### Which of the sheets that contain hafnium has the wanted band gap?

The question here is which of 10 sheets that contain hafnium reaches a band gap of 4.67 eV, give or take 0.06 eV. We calculated the band gap one candidate at a time, using PBE+D3(BJ) in VASP 6.6.1.

Earlier calculations give us the mean nearest-neighbour distance of each candidate, listed in the following table.

| candidate | form | mean nearest-neighbour distance (Å) |
|---|---|---|
| ZrHfTe2Se2 | 2 layers | 2.738 |
| ZrHf2Se6 | 2 layers | 2.668 |
| Hf2SnS6 | 2 layers | 2.524 |
| HfS2 | parallel, S over S | 2.539 |
| HfSn3Se8 | 2 layers | 2.706 |
| Hf2BrN2Cl | 3 layers | 2.343 |
| HfO2 | 3 layers | 2.099 |
| Hf2TiSe6 | single layer | 2.610 |
| HfTiAs2Br2 | 2 layers | 2.592 |
| Hf3TaSe8 | 2 layers | 2.636 |

To pick candidates, we used a trend from earlier results for sheets that contain hafnium. There, a larger mean nearest-neighbour distance mostly comes with a smaller band gap.

For Hf2SnS6, our first candidate, we get a band gap of 1.03 eV. Since this is too low, the next candidate should have a smaller mean nearest-neighbour distance. We chose HfO2 (2.099 Å) and got 4.68 eV. This crystal fits the target of 4.67 eV, and the search ends after two runs.